### Crystals that contain barium screened for a target Young's modulus

Which of 14 crystals that contain barium has a Young's modulus of 78.05 GPa, within 9.00 GPa? We calculate the Young's modulus for one candidate at a time. Each run uses PBEsol in the unnamed code.

We start from known values. The table shows the formation energy of each candidate, taken from earlier calculations.

| candidate | structure | formation energy (eV/atom) |
|---|---|---|
| Ba2ZrTiO6 | P4/mmm | -3.2922 |
| Ba3ZrNb2O9 | P-3m1 | -3.0949 |
| BaTaS3 | P6_3/mmc | -1.5806 |
| Ba2Mn2As2O | P6_3/mmc | -1.0084 |
| BaNiIr2 | R3m | -0.0833 |
| Ba2CuTeO6 | I4/mmm | -1.8492 |
| Ba2SiGeN4 | I-4 | -0.8833 |
| BaSrHfTiO6 | P4_2/mmc | -3.3050 |
| Ba3Ti2TaO9 | Cmmm | -3.1826 |
| BaSrHfTiO6 | P4/mmm | -3.3094 |
| BaNaTa2O6 | P4/mmm | -2.8582 |
| Ba4Cl5F3 | Pm | -3.0910 |
| Ba2YNbO6 | P4/mmm | -3.0636 |
| Ba2ZrPbO6 | Fm-3m | -2.5843 |

Earlier data on crystals that contain barium help here. In these, the Young's modulus is mostly lower where the formation energy is higher. This tells us which candidate to try.

We start with BaSrHfTiO6 (P4_2/mmc). The result is 272.47 GPa. Too high. We move to a higher formation energy and choose Ba2Mn2As2O (-1.0084 eV/atom). The result is 79.90 GPa. This crystal meets the tolerance. The search ends after two runs.